Here the search runs over 11 crystals that contain carbon: the aim is a density of 6.9 g/cm³, within 0.2 g/cm³, and each candidate is calculated on its own with PBEsol in GPAW. For every candidate, the mean atomic mass is known in advance:

```
candidate,structure,mean atomic mass (u)
Hf5VC4,P-3m1,99.1
Ta3Nb4WC4,P3m1,95.5
NbWMoC3,P-6m2,68.1
Ta2W4C5N,Cm,97.6
Zn2C,antifluorite,47.6
Ti3Nb3Al2C4,P-3m1,43.7
Hf3Ti3C4,P3m1,72.7
HfTaSiC,R3m,99.9
TaNb2W3C5,Cm,88.9
ZrHfCN,P4/mmm,73.9
Ta3VC4,Cmmm,80.2
```

Looking at earlier results for crystals that contain carbon, a higher mean atomic mass generally comes with a higher density. This trend, limited to crystals that contain carbon, shapes the search.

The search opens with Hf5VC4, and the result is 11.6 g/cm³. Since the value is above the target, a crystal with a lower mean atomic mass comes next. NbWMoC3, whose mean atomic mass is 68.1 u, yields 10.7 g/cm³. To bring the value down, the next choice has a lower mean atomic mass: Ti3Nb3Al2C4, at 43.7 u, giving 5.7 g/cm³. Joining the last two results with a straight line gives a mean atomic mass of about 49.6 u for the target, and among the remaining crystals Zn2C (47.6 u) lies nearest. Its result is 7.0 g/cm³. This crystal is the one the search set out to find.